The search is for a crystal among 13 crystals that contain oxygen whose band gap is 3.037 eV within 0.200 eV. Calculations with HSE06 in VASP are done for one candidate at a time. Earlier calculations provide mean nearest-neighbour distance for all candidates, as summarised below.

```
candidate	mean nearest-neighbour distance (Å)
In2O3 (R-3c)	2.13
Si3SnO8 (P3m1)	1.62
ZnCd5O6 (R32)	2.14
Ba2ZrTiO6 (P4/mmm)	2.17
SrGe2PbO6 (R-3m)	2.06
Nb2MoO8 (Cmm2)	1.83
YAlO3 (cubic perovskite)	1.99
ScAuO2 (R-3m)	2.06
Al2Ag2S3O (C2)	2.11
Hf2SiGeO8 (P2/c)	1.75
Zn3SnO (Pm-3m)	2.33
CaSn2O5 (C2/c)	2.00
Li6PBrO5 (F-43m)	1.85
```

Earlier results for crystals that contain oxygen indicate that those with a larger mean nearest-neighbour distance mostly have a smaller band gap, and the choice was guided by this.

For In2O3, taken as the first candidate, 2.796 eV is obtained. As the result is below the target, Al2Ag2S3O was chosen next for its smaller mean nearest-neighbour distance (2.11 Å). This gives 2.987 eV. The result lies within tolerance, so this is the crystal being searched for.